There are 9 candidates, all of them crystals that contain tin. We want one with a minimum direct gap of 2.45 eV, accurate to 0.08 eV. The calculations use WC, run in FLEUR. Before these calculations, all structures had been relaxed with r2SCAN.

The table below gives the known mean atomic mass of every candidate.

| candidate | structure | mean atomic mass (u) |
|---|---|---|
| HfSnO4 | P4/mmm | 60.20 |
| YNbNi2Sn2 | R3m | 89.44 |
| Sr2TiSnO6 | P4/mmm | 43.78 |
| Li2MgSnS4 | Pc | 35.64 |
| BaSn2PbO6 | P4/mmm | 67.79 |
| Sr2TiSnO6 | Fm-3m | 43.78 |
| CePdSn | half-Heusler | 121.75 |
| SnPb3Te4 | C2/m | 156.34 |
| SnS2 | Fd-3m | 60.94 |

Earlier results give us a guide for crystals that contain tin. In them, the mean atomic mass and the minimum direct gap mostly move in opposite directions. So a higher mean atomic mass points to a smaller minimum direct gap.

First we take HfSnO4. Its minimum direct gap is 0.87 eV. That value is too low. A lower mean atomic mass should help, so we try Sr2TiSnO6 (P4/mmm) (43.78 u). The result is 2.32 eV. We are below the target. We therefore move to a lower mean atomic mass. The candidate Li2MgSnS4 has 35.64 u and gives 2.48 eV. This lies within the tolerance. The search therefore stops at this crystal.